We ask which of 11 crystals that contain hafnium has a minimum direct gap of 6.423 eV, within 0.070 eV. The minimum direct gap is calculated with GLLB-SC in GPAW, one candidate at a time. Structural relaxation had been carried out beforehand with r2SCAN+D3(BJ), and these structures were used without change.

For every candidate, the mean atomic mass is known in advance and is given in the following table.

```
candidate  structure  mean atomic mass (u)
HfCl4           P2/c                    64
HfSnS4          P3m1                    71
ZrHf2SeS5       P3m1                    76
ZrHfSe3S          Cm                    90
HfSeS           P2/m                    97
HfSn2SeS5         Cm                    73
ZrHf4Se10       C2/m                   106
HfPtS4          C2/m                    84
Hf3Se2S4         P-1                    91
HfSn2S6        P-3m1                    68
HfSeS         P2_1/m                    97
```

Among crystals that contain hafnium, a higher mean atomic mass has mostly gone together with a smaller minimum direct gap in earlier results, and the search makes use of this.

The search starts with ZrHfSe3S, whose minimum direct gap is found to be 1.226 eV.

Being below the target, this result leads us to HfSn2S6, which has a lower mean atomic mass of 68 u. The calculation returns 2.745 eV.

This is too low, so a crystal with a lower mean atomic mass is chosen next: HfCl4, with a mean atomic mass of 64 u. It gives 6.405 eV.

Since this result falls within the tolerance, this is the crystal that was sought, found after three runs.